At which pressure does SnPb3 (P3m1) attain a Fermi velocity of 4.52 ×10⁵ m/s, within 0.01 ×10⁵ m/s? LDA calculations in VASP 6.6.1 address this. Runs are available at 0, 0.5, 1 and 1.5 GPa and at no intermediate values.

Starting from 0.5 GPa, the result is 4.44 ×10⁵ m/s. The value falls short of the target. Since a single run gives no direction, we try 0 GPa next, obtaining 4.39 ×10⁵ m/s. Linear estimation from the last two points suggests about 1.30 GPa, so 1.5 GPa is run next, yielding 4.52 ×10⁵ m/s. After three runs, 1.5 GPa is found to give 4.52 ×10⁵ m/s, which meets the target of 4.52 ×10⁵ m/s.